The maximum zone-centre phonon frequency without LO shift of crystals of space group P-6m2 and the search for a target value

The aim is to find which of 11 crystals of space group P-6m2 has a maximum zone-centre phonon frequency without LO shift of 107.3 cm⁻¹, within 20.0 cm⁻¹. The maximum zone-centre phonon frequency without LO shift is calculated for one candidate at a time with PBEsol in Quantum ESPRESSO.

Earlier calculations give the following values of mean nearest-neighbour distance for the candidates.

```
candidate  mean nearest-neighbour distance (Å)
BaLiAs                                  2.8725
SrTaSe2                                 2.7113
ZrNbN2                                  2.2344
Tl3IBr2                                 3.3026
CaScGeH                                 2.3647
ScInN2                                  2.1447
TiTa2CN2                                2.1906
VWN2                                    2.1036
LaMg2Te3F                               2.7968
Zn2BrCl3                                2.3815
Ta2VN3                                  2.1490
```

Earlier results for crystals of space group P-6m2 show that those with a larger mean nearest-neighbour distance mostly have a lower maximum zone-centre phonon frequency without LO shift. This was used to guide the choice of the next candidate.

We start with LaMg2Te3F, which gives a maximum zone-centre phonon frequency without LO shift of 282.6 cm⁻¹. This is too high, so a crystal with a larger mean nearest-neighbour distance is next: BaLiAs, whose mean nearest-neighbour distance is 2.8725 Å. It gives 360.6 cm⁻¹. BaLiAs moves the result away from the target instead of closer, so other factors besides the mean nearest-neighbour distance matter. The search goes on. Since the value is too high, the next candidate is Tl3IBr2, with a larger mean nearest-neighbour distance of 3.3026 Å. Its result is 108.8 cm⁻¹. This crystal meets the target within the tolerance, which ended the search after three runs.